A search among crystals that contain gallium for a chosen band gap

Which of 13 crystals that contain gallium has a band gap of 0.45 eV, within 0.09 eV? The band gap is calculated for one candidate at a time, with PBE in Quantum ESPRESSO 7.5. Earlier calculations give the formation energy of each candidate. The table lists them.

```
candidate            formation energy (eV/atom)
Mn3Ga2Fe3C2 (P-4m2)                     −0.1202
AlGa3In2N6 (C2/m)                       −0.0025
NbGaGeC (R3m)                            0.2631
Ga6PN5 (Cm)                             −0.3137
AlGa4P5 (R3m)                           −0.4697
LaGa6 (Pm-3m)                            0.2459
Al2Ga5InN8 (Cm)                         −0.5909
Al3GaIn2As6 (Cm)                        −0.3670
MgAlGaO4 (R3m)                          −2.3430
Ga7AsP6 (R3m)                           −0.4121
Al2Ga3AsP4 (R3m)                        −0.4838
Ga2CdO4 (spinel)                        −1.6138
ZnGa2O4 (spinel)                        −1.7510
```

The choice is guided by earlier results. In crystals that contain gallium, a higher formation energy mostly comes with a smaller band gap. For ZnGa2O4, the first candidate, the calculation gives 2.37 eV. The value is above the target. Next is Mn3Ga2Fe3C2, with a higher formation energy of −0.1202 eV/atom. It gives 0.00 eV. Next comes a linear estimate: a formation energy of about −0.4298 eV/atom. That points to Ga7AsP6, whose formation energy is −0.4121 eV/atom. It gives 1.15 eV. A straight line through the last two results puts the target at a formation energy of about −0.2344 eV/atom. Of those left, Ga6PN5 comes nearest, at −0.3137 eV/atom. It gives 0.00 eV. Below target, so the search turns to a lower formation energy. Al3GaIn2As6 has −0.3670 eV/atom and gives 0.48 eV. It meets the tolerance. This crystal is the answer, found after five runs.